This study searches for the biaxial strain in the (001) plane that brings the band gap of Sr2ZrO4 (I4/mmm) to 3.331 eV, to within 0.020 eV, using PBEsol calculations in GPAW 26.7.0. Runs can be performed at -4.5, -3, -1.5 and 0 %, and at no settings in between.

We start at 0 %, where the calculation yields 3.183 eV.

The opening run sat at one end of the available settings, and the value it produced was too low. The remaining candidates all lie on one side, so -1.5 % comes next. Its result is 3.335 eV.

Since this falls within the tolerance, the search is finished.